Screening crystals that contain sulfur by their density

The task is to find, among 10 crystals that contain sulfur, a crystal whose density is 5.225 g/cm³, allowing a deviation of 0.100 g/cm³. We calculate the candidates one after another with PBE+D3(BJ) in VASP. To guide the search we use the mean atomic mass, which is known for each candidate and shown in the following table.

```
candidate           mean atomic mass (u)
Zr2TiSe3S3 (R3)                       63
Zr4Hf3SnS16 (C2/m)                    64
TaNbW2S8 (Pmm2)                       75
TiWMoS6 (Cm)                          58
ReMo3Se2S6 (Cm)                       69
TiSiS2 (Pmm2)                         35
ReMoSeS3 (Pmn2_1)                     76
Ge2SeS3 (P3m1)                        53
NbW3SeS7 (P3m1)                       79
NbWTeS3 (Pm)                          83
```

To choose among the candidates, we can draw on earlier results for crystals that contain sulfur. In these, crystals with a higher mean atomic mass mostly have a higher density.

For the first run we choose TiSiS2, and obtain 3.535 g/cm³.

This is too low, so we next choose a crystal with a higher mean atomic mass: TiWMoS6, whose mean atomic mass is 58 u. It gives 5.517 g/cm³.

The last two results define a straight line, which reaches the target at a mean atomic mass of approximately 55 u. The remaining candidate nearest to this is Ge2SeS3, with 53 u, and it gives 4.460 g/cm³.

In summary, the search closes without a result. The results so far and the guiding rule point to a mean atomic mass between 53 u and 58 u, but no untried candidate lies in that range. Across three runs, the closest value was 5.517 g/cm³, obtained for TiWMoS6.